**Biaxial strain in the (100) plane as a control parameter for the density of Ti2N2O (Cmc2_1)**

The question addressed here is at which biaxial strain in the (100) plane the density of Ti2N2O (Cmc2_1) reaches 2.894 g/cm³, within 0.006 g/cm³. It is answered by r2SCAN calculations in VASP. The available runs are restricted to -3, -2, -1 and 0 %, and no intermediate settings can be computed.

The first run, at 0 %, gives 2.825 g/cm³. The current value is too low. It is known that stretching a crystal usually lowers its density. The search therefore moves to -1 %, which yields 2.856 g/cm³. A linear estimate from the last two runs gives about -2.2 %. Since -2 % is the nearest available setting, it is used next, yielding 2.895 g/cm³. With this result inside the tolerance, the search ends.